The question is at which share of S replaced by Se the lattice parameter a of PtS2 (single layer) equals 3.617 Å, to within 0.006 Å. It is answered by GFN1-xTB calculations carried out in tblite 0.8.0. Runs are available only at the following settings: 0, 25, 50, 75 and 100 %.

The initial calculation at 100 % yields 3.717 Å. Run 1 was made at an extreme setting, and its result was too high. The search therefore continues on one side only, with 75 %. Result: 3.680 Å. A straight line through the last two runs reaches the target at about 32 %. The nearest available setting is 25 %, which gives 3.616 Å. The result agrees with the target of 3.617 Å within the tolerance. The search is complete after three runs.